For SrSnBr4 (P4/nmm), the pressure giving a minimum direct gap of 4.298 eV within 0.010 eV is searched for, using PBE0@PBE as implemented in GPAW 26.7.0. Prior to these calculations, the structures were relaxed with r2SCAN+rVV10. The settings considered here are restricted to 0, 1, 2, 3 and 4 GPa.

Starting at 4 GPa, the calculation gives 4.145 eV. The first calculation used the setting at one end of the range and gave a value below the target. The search was accordingly restricted to the remaining side, where 3 GPa yielded 4.219 eV. From a straight line through the two most recent results, the target is expected at about 1.9 GPa. The run is made at 2 GPa, the nearest available setting, and gives 4.304 eV. The target is thus reached within the tolerance, and the search was completed after three runs.